Finding the pressure that gives CdF2 (fluorite) a chosen band gap

Suppose we want the band gap of CdF2 (fluorite) to be 2.93 eV, within 0.01 eV. At which pressure does this happen? We find out through calculations with LDA, run in CP2K. Only 0, 1.5, 3 and 4.5 GPa are available as settings for the runs, and any answer must be chosen from among them.

A first run at 0 GPa gives us 2.82 eV. Since the first run sat at the edge of the available settings and its value was too low, all remaining candidates lie on one side. Of these, 1.5 GPa comes next, and it gives 2.86 eV. Using a straight line through the last two points, we estimate that the target lies at about 4.1 GPa. The run at 4.5 GPa, the nearest available setting, yields 2.94 eV. That is close enough to 2.93 eV, so the answer is 4.5 GPa, where the value is 2.94 eV. Altogether we needed three runs.